Finding the thickness of a film with (11-20) faces that gives AlInAsP (P3m1) a chosen mean nearest-neighbour distance

The aim is to find the thickness of a film with (11-20) faces that gives AlInAsP (P3m1) a mean nearest-neighbour distance of 2.390 Å, to within 0.002 Å. Runs with PET-MAD-S 1.6 in UPET 0.3.1 settle the question. Runs are available only at the following settings: 4.1, 6.2, 8.2 and 10.3 Å.

The first calculation is done at 8.2 Å and comes out at 2.426 Å. Too high so far. To find out which way to move, a second run is done at 4.1 Å, with a result of 2.390 Å. That is within the tolerance, so the search ends here.